Determination of the biaxial strain in the (001) plane that gives Sc3Al2InN6 (P4mm) the required band gap

This section describes a search for the biaxial strain in the (001) plane that brings the band gap of Sc3Al2InN6 (P4mm) to 0.390 eV, within 0.004 eV. All runs use PBE in VASP. Calculations are available only at the following settings: -0.8, 0, +0.8 and +1.6 %.

A first calculation is carried out at 0 %. It gives 0.450 eV. As the value is too high and its dependence on the setting is not yet known, the next run is made at -0.8 %, with the result 0.391 eV. This result is within the tolerance, and the search ends after two runs.